Biaxial strain in the (11-20) plane as a means of setting the volume per atom of InTlS2 (P6_3/mmc)

The question taken up next concerns InTlS2 (P6_3/mmc): which biaxial strain in the (11-20) plane gives it a volume per atom of 23.491 Å³, to within 0.040 Å³? It is settled by calculations with PBEsol in GPAW 26.7.0. Calculations are available at -1, 0, +1 and +2 % and at no other settings.

Starting at 0 % gives a value of 23.196 Å³. So far the result is too low. It is known that stretching a crystal usually gives it more volume, and this points the search toward +2 %. The value there is 23.765 Å³. According to a straight line through the two most recent results, the target lies at about +1.0 %. Since the nearest setting available is +1 %, the next run is made there and gives 23.471 Å³. The target of 23.491 Å³ is thereby met within the tolerance, after three runs in all.